### Progress on matching a set formation energy among crystals that contain tin

Using r2SCAN in GPAW, we searched among 11 crystals that contain tin for one whose formation energy is -2.983 eV/atom, allowing a deviation of 0.100 eV/atom, and calculated the candidates one by one. Previous calculations provide the volume per atom for all candidates, which are summarised in the table that follows.

| candidate | volume per atom (Å³) |
|---|---|
| Ag2AuSn (P3m1) | 19.61 |
| TiSnO3 (Imma) | 12.08 |
| Hg2GeSnP4 (I-4) | 24.04 |
| Cs2SnCl6 (Fm-3m) | 31.67 |
| SrSn2Sb2 (P-3m1) | 33.84 |
| Hf2SnO6 (P-3m1) | 10.81 |
| SnPbTe2 (P4/mmm) | 33.47 |
| Sr2TiSnO6 (P4/mmm) | 12.67 |
| ZnSnO3 (R-3) | 11.36 |
| Ag3Au3Sn2 (R3m) | 19.32 |
| Si5Sn3 (Pm) | 25.15 |

Within crystals that contain tin, earlier results show the volume per atom and the formation energy rising together for the most part, with a larger volume per atom mostly meaning a higher formation energy, and this informed the order of the search.

For Ag2AuSn, the first candidate, the formation energy turned out to be 0.110 eV/atom. Since the value lay above the target, the next candidate was ZnSnO3, which has a smaller volume per atom of 11.36 Å³, and its calculation returned -1.726 eV/atom. That was higher than wanted, so the search continued with Hf2SnO6, which has a smaller volume per atom at 10.81 Å³. Its result was -3.008 eV/atom. That matches the target of -2.983 eV/atom, and the search was complete.